This search runs through 15 crystals of space group Cmmm that contain vanadium one at a time, calculating the density of states near the Fermi level with r2SCAN in the unnamed plane-wave code, until one gives 1.362 states/eV per atom within 0.040 states/eV per atom. The following table gives the mean atomic mass of each candidate, known before the search.

```
candidate  mean atomic mass (u)
VPO4                       24.3
VWSi4                      57.9
Ta5V                      159.3
Ti2NbVN4                   37.0
V4C3O                      32.0
VIrO4                      51.2
V5Al                       46.9
TiVO4                      27.1
VW3                       150.6
V5Si                       47.1
V4C3                       34.3
ZrV                        71.1
V5Ir                       74.5
VMoSi4                     43.2
VW                        117.4
```

The choice of the next candidate follows a trend from earlier results for crystals of space group Cmmm that contain vanadium: where the mean atomic mass is higher, the density of states near the Fermi level is mostly higher as well. The first candidate is V4C3O. Its density of states near the Fermi level comes out as 0.457 states/eV per atom. Since the value is below the target, the search moves to a higher mean atomic mass. VW3, at 150.6 u, yields 0.461 states/eV per atom. This is too low, so the next candidate has a higher mean atomic mass: Ta5V, with 159.3 u. It gives 1.379 states/eV per atom. With this result inside the tolerance, the crystal is identified and the search is complete after three runs.